The aim here is to find the strain along [1-100] under uniaxial stress at which InSbTe2Se (R3m) has a volume per atom of 28.70 Å³, give or take 0.01 Å³. Each run uses PET-OMat-S+D3(BJ) in UPET 0.3.1. Runs can be done only at -1.5, -0.75, 0, +0.75 and +1.5 %, and at no other settings.

The first run, at 0 %, gives 28.81 Å³.

The value so far is too high. Since stretching a crystal usually gives it more volume, the next run uses -0.75 %, which gives 28.74 Å³.

The last two runs, joined by a straight line, suggest about -1.18 %. At -1.5 %, the nearest setting on offer, the result is 28.67 Å³.

None of the available settings works. Results for -1.5 % and -0.75 % lie on either side of 28.70 Å³, and there is no setting in between. Of the two, -1.5 % is closer at 28.67 Å³, and a straight-line estimate reaches 28.70 Å³ at about -1.18 %.